### Screening crystals that contain selenium for a target density

Using VASP 6.6.1 with optB88-vdW, we calculate the density of 10 crystals that contain selenium, one at a time, until one reaches 5.72 g/cm³ within 0.08 g/cm³.

The mean atomic mass is already known for each candidate and is listed below.

| candidate | mean atomic mass (u) |
|---|---|
| AlWSe2S2 (Cmmm) | 72 |
| Ca2TeSe (P-6m2) | 72 |
| Sb2Se3 (R-3m) | 96 |
| WSeS (P6_3mc) | 98 |
| Pb3SeS2 (P-3m1) | 127 |
| Sn2TeSe (R-3m) | 111 |
| Hf2SeS3 (P3m1) | 89 |
| CdPb2SeS2 (P-3m1) | 112 |
| Pb2SeS (R-3m) | 131 |
| CoNiSe3 (R-3) | 71 |

Since earlier results for crystals that contain selenium mostly pair a higher mean atomic mass with a higher density, we choose candidates accordingly.

Hf2SeS3 comes first, and its density is 6.38 g/cm³. To bring the value down, the search moves to a lower mean atomic mass and takes AlWSe2S2 (72 u), which gives 5.74 g/cm³. This crystal fits the search, and no further candidates need to be checked.